Question: at what pressure does the lattice parameter b of Y4SiO8 (C2/m) reach 3.273 Å, within 0.002 Å? I answered this with PBEsol calculations in VASP. The setting can only take the values 0, 1.5, 3 and 6 GPa.

At 0 GPa the result is 3.311 Å. The last value is too high, and pressure usually shortens the lattice parameters. The next setting is therefore 3 GPa, with a result of 3.291 Å.

The last two runs, joined by a straight line, reach the target at roughly 5.7 GPa. At 6 GPa, the nearest possible setting, the result is 3.272 Å. That is within the tolerance of the target, so the search stops here after three runs.